The pressure at which Nb3CS2 (P-3m1) reaches a target density

This entry records a search for the pressure that brings the density of Nb3CS2 (P-3m1) to 6.980 g/cm³, with a tolerance of 0.020 g/cm³. Each run uses PET-OMat-S in UPET. Runs can be carried out at 0, 3, 6, 9 and 12 GPa, and nowhere in between.

A first run at 0 GPa yields 6.656 g/cm³. At this stage the result is too low. It is known that pressure raises the density, so the search moved to 3 GPa, which gave 6.772 g/cm³. A linear estimate from the last two runs puts the target at roughly 8.4 GPa. The closest setting available is 9 GPa, and it gives 6.981 g/cm³. This lies within the tolerance, so the search ends here.